The task is to find, among 9 crystals that contain hydrogen, one whose effective hole mass is 1.774 mₑ within 0.100 mₑ. Candidates are calculated one by one with r2SCAN, using GPAW 26.7.0. The table that follows lists the band gap of each candidate, taken from earlier calculations.

```
candidate         structure  band gap (eV)
CsPbHCO3              P-6m2          1.434
Zn2PHO5                 P-1          4.015
SnP2H5CI3              Amm2          1.324
Rb2CaH4              I4/mmm          3.784
CsSrH3     cubic perovskite          3.272
MgCdB4H16              Cmm2          5.077
Cs3RbH4               Pm-3m          2.189
NaAgPdH4              I-4m2          0.393
Cs2HI                P4/mbm          3.291
```

Within crystals that contain hydrogen, earlier results show the effective hole mass mostly rising as the band gap does, so that a larger band gap points to a larger effective hole mass. This guides the selection.

1. For CsSrH3, the first candidate, the calculation gives 0.931 mₑ.
2. Being too low, the value points to a larger band gap. Accordingly, Zn2PHO5 (4.015 eV) is calculated next, giving 3.079 mₑ.
3. A straight line through the last two results puts the target at a band gap of about 3.564 eV. Of the crystals left, Rb2CaH4 comes nearest, at 3.784 eV, and gives 1.718 mₑ.

With this result inside the tolerance, the search among the crystals stops here.